The question is which of 13 crystals that contain magnesium has a band gap of 0.810 eV, within 0.200 eV. The band gap is calculated with TPSS in VASP 6.6.1, one candidate at a time. From earlier calculations we already know the mean nearest-neighbour distance of each candidate:

| candidate | structure | mean nearest-neighbour distance (Å) |
|---|---|---|
| MgO | rock salt | 2.1148 |
| Mg6AsP2Br3 | R32 | 2.6610 |
| Mg4ZnHgAs4 | P3m1 | 2.6901 |
| Mg5HgO6 | Cmmm | 2.1187 |
| Mg2SeS | P3m1 | 2.4948 |
| MgAu | CsCl type | 2.8458 |
| MgSO4 | I-4 | 1.5577 |
| MgAgSn | half-Heusler | 2.8148 |
| Mg6As2PBr3 | R32 | 2.6775 |
| Na2MgPb | P6_3/mmc | 3.1724 |
| MgO | P6_3/mmc | 2.0237 |
| MgGaAgPt | F-43m | 2.7637 |
| MgTiO3 | R3c | 1.9107 |

What helps in picking candidates is that, for crystals that contain magnesium, earlier results mostly pair a larger mean nearest-neighbour distance with a smaller band gap.

The calculation for MgAu, the first candidate, gives 0.000 eV. To bring the value up, the next candidate needs a smaller mean nearest-neighbour distance. That is Mg6AsP2Br3, with 2.6610 Å, which gives 0.899 eV. With 0.899 eV, Mg6AsP2Br3 is close enough to 0.810 eV. The search needed two runs.